The question here is at which share of Cl replaced by F the density of RbCl (rock salt) reaches 3.9 g/cm³, within 0.1 g/cm³. Calculations with PBEsol in Quantum ESPRESSO are used to answer it. Only the settings 0, 25, 50, 75 and 100 % were available for the runs.

With 25 % as the first setting, the result is 3.0 g/cm³. This is too low, and a single run does not show which way to go, so a second run is made at 0 %. It gives 2.9 g/cm³. The direction of the last step was wrong, and 50 %, on the opposite side, is tried next. The result is 3.1 g/cm³. The last step went the right way but not far enough, so the next run is at 75 %, further on. It gives 3.4 g/cm³. Since the last step did not go far enough, 100 % comes next, giving 3.9 g/cm³. The run at 100 %, with 3.9 g/cm³, meets the target of 3.9 g/cm³. In all, five runs were needed.